We want to find the thickness of a film with (110) faces that brings the mean nearest-neighbour distance of BaB6 (Pm-3m) to 1.904 Å, with a tolerance of 0.002 Å, using PBEsol calculations in the unnamed plane-wave code. Runs are available only at 6, 9, 12 and 15 Å, and no intermediate settings may be used.

Our first run is made at 6 Å, and it gives 1.867 Å.

The value from the first run, made at an extreme setting, is too low. Because no setting lies further out on that side, the search must turn toward the others, and the next run, with 12 Å, gives 1.897 Å.

That moved towards the target without reaching it, so the next run goes on to 15 Å and yields 1.905 Å.

That is close enough to 1.904 Å to meet the tolerance, and the search is therefore finished.